Which of the crystals of space group R3m has the wanted minimum direct gap

This page tracks a search among 10 crystals of space group R3m. The goal is a minimum direct gap of 1.224 eV, give or take 0.060 eV. Candidates are calculated one by one with rVV10 in Quantum ESPRESSO 7.5. All calculations start from structures relaxed with PBEsol. The table below gives the known mean atomic mass of each candidate.

| candidate | mean atomic mass (u) |
|---|---|
| Y2GaInN4 | 52 |
| SnPb4TeS4 | 120 |
| KBrO3 | 33 |
| Y2ScInN4 | 49 |
| B2PN | 17 |
| Ge4SnTeS4 | 67 |
| YSc3InN5 | 41 |
| Al2CS | 25 |
| ZnCdTe2 | 108 |
| Y2AlInN4 | 47 |

In earlier results for crystals of space group R3m, candidates whose mean atomic mass is higher mostly have a minimum direct gap that is smaller. We rely on this when choosing.

For Ge4SnTeS4, the first candidate, we get 0.250 eV.

The value falls short. KBrO3 has a lower mean atomic mass, namely 33 u. We calculate it and get 3.560 eV.

A linear estimate from the last two points suggests a mean atomic mass near 57 u. The closest remaining crystal is Y2GaInN4, at 52 u. The result is 1.232 eV.

The target is met by Y2GaInN4, which gives 1.232 eV, after three runs.